Determination of the biaxial strain in the (110) plane at which ZnSe (zinc blende) reaches a target minimum direct gap

The question is at which biaxial strain in the (110) plane the minimum direct gap of ZnSe (zinc blende) equals 2.744 eV, to within 0.020 eV. It is answered by mBJ calculations carried out in VASP. The geometries are those obtained from an earlier relaxation with PBEsol. Runs are available only at the following settings: 0, +1, +2 and +3 %.

The first run is made at +3 % and gives 2.482 eV. The first run used a setting at one end of the available range and gave a value below the target. Only settings on one side remain. The next run uses +2 % and gives 2.619 eV. Assuming a linear dependence between the last two runs gives +1.1 %. The closest setting available, +1 %, yields 2.750 eV. The tolerance is met. No further runs are made.